I looked among 13 films that contain nitrogen for an electron affinity of 3.04 eV, within 0.09 eV. The electron affinity was calculated for one candidate after another, with HSE06@PBE in GPAW. I had relaxed the crystal structures with LDA before these calculations.

The following table shows, for every candidate, the band gap known from earlier calculations.

| candidate | crystal structure | film | band gap (eV) |
|---|---|---|---|
| Y2Ga5In3N10(11-20) | – | 8 Å, Y at the surface | 2.3 |
| Zr2SN2(11-20) | P6_3/mmc | 7.1 Å | 2.7 |
| NaCNO(11-20) | R3m | 6.9 Å | 5.9 |
| SiGeN2O(100) | P2_1 | 9.5 Å | 4.6 |
| AlGaInN3(001) | P2_1 | 14.6 Å | 2.9 |
| Ga3As2N(10-10) | – | 10 Å, N at the surface | 0.6 |
| AlN(110) | zinc blende | 13.8 Å | 4.1 |
| GaAlN2(11-20) | P3m1 | 7.8 Å | 3.5 |
| Si6AsN5O3(110) | – | 14 Å, As at the surface | 1.5 |
| BN(11-20) | wurtzite | 3.8 Å | 3.5 |
| Si6PN5O3(110) | – | 14 Å, P at the surface | 2.9 |
| Al2Ga2In2As5N(11-20) | – | 8 Å, N at the surface | 1.6 |
| Si2N2O(010) | Cmc2_1 | 5.5 Å | 4.1 |

I relied on a trend seen in earlier results for films that contain nitrogen: where the band gap is larger, the electron affinity mostly falls.

1. I started with Al2Ga2In2As5N(11-20), which gives 3.90 eV.
2. Too high, so I looked for a larger band gap and took Si6PN5O3(110) (2.9 eV). The result is 3.50 eV.
3. A straight line through the last two results puts the target at a band gap of about 4.4 eV. Of the remaining candidates, SiGeN2O(100) comes closest (4.6 eV), and it gives 3.12 eV.

This is the crystal sought, with a value that matches 3.04 eV within the tolerance.